## Matching a wanted minimum direct gap within a set of crystals that contain silicon

Among 12 crystals that contain silicon, one was sought whose minimum direct gap came to 2.934 eV, to within 0.100 eV. The candidates were calculated one by one with r2SCAN, using VASP 6.6.1. The mean nearest-neighbour distance of each candidate was known from earlier calculations and is listed in the following table.

```
candidate	structure	mean nearest-neighbour distance (Å)
MgSiN2	I-42d	1.83
Ag2HgSiTeSe3	Cm	2.46
Zn2SiH2O5	Imm2	1.46
Al2Si2O7	C2/c	1.64
TiSi4C5	Imm2	1.90
ZrHfSiGeO8	P-1	1.87
BaSiO3	cubic perovskite	2.05
ZnSiSbAs	I2_12_12_1	2.47
Hf3Si3N8	P31c	1.82
Si2PbC3	P3m1	1.92
ZnSi2SnO6	C2/c	1.71
Si2GePbO8	C2/m	1.83
```

Earlier results for crystals that contain silicon had shown that those with a larger mean nearest-neighbour distance mostly had a smaller minimum direct gap, and this guided the choice.

A first calculation, for Ag2HgSiTeSe3, gave a minimum direct gap of 0.320 eV. Too low a value led to Si2PbC3, whose mean nearest-neighbour distance of 1.92 Å was smaller. The calculation gave 1.373 eV. The value lay below the target. The next candidate therefore had a smaller mean nearest-neighbour distance: Al2Si2O7, with 1.64 Å, which gave 6.076 eV. The value lay above the target. The next candidate therefore had a larger mean nearest-neighbour distance: TiSi4C5, with 1.90 Å, which gave 1.530 eV. A straight line through the two most recent results met the target at a mean nearest-neighbour distance of about 1.82 Å. Since Hf3Si3N8 came nearest with 1.82 Å, it was taken next and gave 2.978 eV. The crystal Hf3Si3N8 met the target with 2.978 eV, after five runs.